### Search over strain along [110] under uniaxial stress for a chosen minimum direct gap of ScInN2 (P4/mmm)

For ScInN2 (P4/mmm) we search for the strain along [110] under uniaxial stress that gives a minimum direct gap of 2.050 eV within 0.009 eV. Each run is an HSEsol calculation in VASP. Keep in mind that the geometries were taken from a PBEsol relaxation done beforehand. Calculations can be done at -3, -2, -1 and 0 %, and at no other setting.

The first run, at 0 %, gives 2.030 eV. The first run sat at one end of the available range and came out too low, so only settings on one side remain. The next run uses −2 % and gives 2.117 eV. One run at −2 % and one at 0 % enclose the target, so we try −1 % between them. The result is 2.074 eV. The search ends without a match. The target of 2.050 eV lies between the results for −1 % and 0 %, which are neighbouring settings, but neither result is within the tolerance. The closer one is 0 %, with 2.030 eV. A straight line between the two results reaches the target at about −0.5 %.